Which crystal should we pick? The candidates are 17 crystals of space group P3m1. The goal is a maximum zone-centre phonon frequency without LO shift of 410.54 cm⁻¹, within 30.00 cm⁻¹. We compute the maximum zone-centre phonon frequency without LO shift of each candidate separately, with SevenNet-0 in SevenNet. Before we start, here is the volume per atom of each candidate, taken from earlier calculations.

| candidate | volume per atom (Å³) |
|---|---|
| Zn5PbSe6 | 25.7 |
| InAg2Au | 19.7 |
| In2PN | 20.9 |
| ZrHfSnS6 | 21.1 |
| ZnCdTeSe | 29.7 |
| Si3Ge | 21.3 |
| Ti2AlCu | 15.8 |
| MgZn5Se3S3 | 22.4 |
| GaBP2 | 15.6 |
| InBP2 | 17.5 |
| SrAlGeH | 19.9 |
| Ge2Sn4Te5Se | 30.8 |
| RbTlSnF6 | 18.3 |
| MgCo7O8 | 12.2 |
| FeCo4Ni | 10.9 |
| AuBO2 | 10.3 |
| Ag2AuSn | 20.3 |

Among crystals of space group P3m1, a larger volume per atom mostly goes with a lower maximum zone-centre phonon frequency without LO shift. This guides our choice.

We begin with RbTlSnF6. Its calculated maximum zone-centre phonon frequency without LO shift is 516.72 cm⁻¹.

Too high, so the next pick has a larger volume per atom. That is SrAlGeH, at 19.9 Å³, and it comes out at 1001.30 cm⁻¹.

The value for SrAlGeH went the wrong way. A rule of thumb is only a tendency. Clearly the volume per atom is not the whole story. We keep searching. Since the value exceeds the target, the next candidate should have a larger volume per atom. This is Ge2Sn4Te5Se, at 30.8 Å³, which yields 162.26 cm⁻¹.

A linear estimate from the last two results points to a volume per atom near 27.6 Å³. The closest remaining candidate is Zn5PbSe6, with 25.7 Å³. Its result is 203.76 cm⁻¹.

Since the value is too low, a crystal with a smaller volume per atom is chosen next. This is Si3Ge, with 21.3 Å³, and it gives 391.62 cm⁻¹.

That is our crystal. In total we made five runs.